### Maximum zone-centre phonon frequency without LO shift of Al2O3 (R-3c) as a function of biaxial strain in the (10-10) plane

At which biaxial strain in the (10-10) plane does the maximum zone-centre phonon frequency without LO shift of Al2O3 (R-3c) come to 710 cm⁻¹, within a tolerance of 1 cm⁻¹? This is established through calculations with PBEsol using VASP 6.6.1. For this purpose, computations are limited to the values 0, +0.75, +1.5 and +2.25 %.

A first calculation is carried out at 0 % and returns 734 cm⁻¹.

A result above the target at the outermost setting leaves only one direction open for the search. The calculation proceeds to +0.75 %, which gives 726 cm⁻¹.

A linear estimate based on the last two results places the target near +2.25 %. The run is therefore made at +2.25 %, the closest available setting, and yields 710 cm⁻¹.

With this result the target of 710 cm⁻¹ is met within the tolerance, and the search is complete.

The table that follows lists each run in the order in which it was made.

```
strain (%)  max. phonon at Γ, no LO shift (cm⁻¹)
0                                            734
0.75                                         726
2.25                                         710
```